This memo tracks a search through 12 films that contain oxygen for an electron affinity of 3.3 eV, within 0.1 eV. Each candidate is run separately with PBE+D3 in CP2K. All structures used here come from an earlier relaxation with PBEsol.

For each candidate, the band gap from earlier calculations is listed below.

```
candidate       crystal structure    film  band gap (eV)
CdSnO3(0001)                  R-3  20.0 Å            1.4
SnPbOF2(100)                 Pmmn  11.9 Å            2.5
LaGaO3(001)                  Pnma   8.3 Å            2.7
GaInO3(0001)                  R-3  18.8 Å            1.7
InCu3O2(0001)                R-3m  13.0 Å            0.2
AlGaO3(100)                  C2/m  17.7 Å            3.3
Cd2SnO4(010)                 Pbam  10.0 Å            0.7
MgZn5O6(10-10)               P31m  14.6 Å            1.4
BaPbO3(100)                I4/mcm   9.0 Å            0.3
Al2O3(0001)                  R-3c   8.7 Å            5.0
CdSO4(100)                 Pmn2_1  13.0 Å            3.0
MgZnO2(010)                    Cm   8.2 Å            2.1
```

For films that contain oxygen, earlier results point to a trend: as the band gap goes up, the electron affinity mostly goes down. So a larger band gap suggests a smaller electron affinity, and we pick accordingly. For the first candidate, MgZnO2(010), the electron affinity is 3.7 eV. The result is above target, so a larger band gap is called for. LaGaO3(001) has 2.7 eV and comes out at 3.3 eV. That matches the target of 3.3 eV, and the search ends with this crystal.